A bulk modulus of 31.0 GPa, within 2.0 GPa, is the target of this search among 11 crystals of three elements. For each candidate, the bulk modulus is obtained from a separate LDA calculation in CP2K.

Earlier calculations provide the volume per atom for each candidate. These values are collected below.

```
candidate  structure  volume per atom (Å³)
Al4As3P         Amm2                21.719
Al4Sb3As       P-43m                26.786
Ca2AsCl         P3m1                28.192
MgSiP2         I-42d                20.396
AlInS3      P6_3/mmc                19.977
In2PBr        Pmn2_1                28.110
Hg3SeS2         P3m1                25.874
CaIn2O4       spinel                14.021
RbSnAs        P6_3mc                31.366
Zn2TeSe          R3m                24.559
ZnSnSe2          R3m                25.609
```

The choice of candidates is guided by earlier results for crystals of three elements, in which a larger volume per atom mostly goes with a lower bulk modulus.

The search starts with Al4Sb3As, which gives 60.1 GPa.

The last result exceeds the target. A candidate with a larger volume per atom is therefore calculated: RbSnAs (31.366 Å³), which yields 31.0 GPa.

The target is met by RbSnAs, with a value of 31.0 GPa. The search required two runs.